Let's find the biaxial strain in the (0001) plane at which the strain normal to the plane of SiGe3 (P3m1) hits 0.556 %, within 0.050 %. We use the unnamed code with LDA for each run. The list of possible settings is short: -1.5, -0.75, +0.75 and +1.5 %. Nothing outside that list can be run.

We begin at −0.75 %, which gives 0.259 %.

The result is too low. It helps to recall that a crystal that is stretched in a plane usually gets thinner across it. Following that, we try −1.5 %, which gives 0.528 %.

Close enough, so no further runs are needed.